Which of 11 sheets that contain chlorine has an ionisation energy of 7.32 eV, within 0.09 eV? The ionisation energy is calculated for one candidate at a time, with PBE in VASP 6.6.1.

Earlier calculations give the band gap for every candidate, as shown in the table.

```
candidate     band gap (eV)
Zn3SiGe2Cl18           2.46
H3ClO                  5.91
GaTeCl                 2.30
MgCl2                  6.00
HfNCl                  2.36
Cd2Br3Cl               3.26
In2NCl                 0.91
BTeCl                  2.35
LiAlCl4                4.60
Zn3Si2GeCl18           2.42
MgZnCd2Cl8             4.09
```

For sheets that contain chlorine, earlier results suggest that the band gap and the ionisation energy tend to rise together. Candidates with a larger band gap are therefore expected to have a higher ionisation energy.

We start with MgZnCd2Cl8, which gives 7.96 eV.

The result lies above the target. The next candidate therefore has a smaller band gap: Cd2Br3Cl, at 3.26 eV, which gives 7.34 eV.

With this result, the search has found its crystal after two runs.